We want the density of Ge (P6_3/mmc) to come to 5.382 g/cm³, within 0.020 g/cm³, and ask which biaxial strain in the (0001) plane achieves this. The answer comes from PBEsol calculations in GPAW. Only the settings -2, -1, 0, +1 and +2 % are open to calculation, and no values in between can be tried.

Our first calculation is made at +1 %. It gives 5.168 g/cm³. So far the value is too low. Physics gives a clear hint here: stretching a crystal usually lowers its density. Following that hint, we move to 0 % and obtain 5.245 g/cm³. Drawing a straight line through the last two results, we expect the target at roughly -1.8 %. We run at -2 %, the closest available setting, and obtain 5.426 g/cm³. The target is caught between -2 % and 0 %. A run at -1 %, in between, gives 5.330 g/cm³. The search ends without a match. Of the two neighbouring settings -2 % and -1 %, whose results enclose 5.382 g/cm³, -2 % comes closest with 5.426 g/cm³, though still outside the tolerance. If we draw a straight line between the two results, it meets the target at about -1.5 %.

The table below lists all runs described above, in the order in which they were carried out.

```
strain (%),density (g/cm³)
1,5.168
0,5.245
-2,5.426
-1,5.330
```